Among 14 crystals of space group P-62m, one with a density of 11.1 g/cm³ to within 0.2 g/cm³ is sought. Candidates are calculated one after another, using r2SCAN in the unnamed code. Known values of the mean atomic mass are available for all candidates and are given in the following table.

```
candidate  mean atomic mass (u)
YAgSi                     74.95
LaInRh                   118.88
YAgGe                     89.80
LuAgSn                   133.85
LaInPd                   120.05
Li5AgTe3                  58.37
Pd5Mo                    104.68
HfGaNi                   102.30
Fe6Ge2B                   54.57
PdPtSi                   109.86
YAgSn                    105.16
ScAgGe                    75.15
TiCoSi                    44.96
Lu3Sc5Te                  97.48
```

Earlier results for crystals of space group P-62m show that those with a higher mean atomic mass mostly have a higher density. This guides the choice of candidates.

For the first candidate, PdPtSi, the density comes out as 12.7 g/cm³.

The result is too high. The next candidate therefore has a lower mean atomic mass: YAgGe, at 89.80 u, which gives 7.2 g/cm³.

From the last two results, a linear estimate locates the target at a mean atomic mass of about 104.02 u. Pd5Mo, at 104.68 u, is the closest candidate left and gives 11.7 g/cm³.

Joining the two latest results by a straight line gives a mean atomic mass of roughly 102.70 u for the target. Among those left, HfGaNi, with 102.30 u, lies nearest. Its result is 11.2 g/cm³.

This lies within the tolerance, which identifies this crystal as the one sought.